We have 11 films with (100) faces that contain silicon and want one with a work function of 3.5 eV, allowing 0.1 eV. Calculations with PBEsol in VASP are made for one candidate at a time. Earlier calculations have already provided the mean nearest-neighbour distance for all candidates. They are collected in the following table.

| candidate | crystal structure | film | mean nearest-neighbour distance (Å) |
|---|---|---|---|
| MoSiO4(100) | Cmmm | 12.7 Å | 1.816 |
| TiTaSi3Ge(100) | C2 | 6.3 Å | 2.562 |
| Co2NiSi6(100) | Immm | 7.5 Å | 2.298 |
| Mo3Si3Se2O10(100) | – | 10 Å, Se at the surface | 1.874 |
| BaSi(100) | Cmcm | 5.0 Å | 2.766 |
| TiCoSi(100) | Pnma | 9.1 Å | 2.316 |
| Hf3TiSi4(100) | – | 14 Å, Ti at the surface | 2.535 |
| LaIrSi3(100) | I4mm | 6.4 Å | 2.513 |
| LuOs2Si2(100) | I4/mmm | 8.2 Å | 2.497 |
| HfCo2Si2(100) | I4/mmm | 3.7 Å | 2.303 |
| SrSi2(100) | I4_1/amd | 6.6 Å | 2.588 |

Earlier results for films with (100) faces that contain silicon show that those with a larger mean nearest-neighbour distance mostly have a smaller work function. We use this to guide the choice. The first candidate is BaSi(100), and its work function comes out as 2.3 eV. The result is below the target. We therefore try LuOs2Si2(100), with a smaller mean nearest-neighbour distance of 2.497 Å, and obtain 4.7 eV. A linear estimate from the last two results points to a mean nearest-neighbour distance of about 2.631 Å. Of those left, SrSi2(100) is nearest at 2.588 Å. It gives 3.5 eV. This crystal meets the requirement, which completes the search.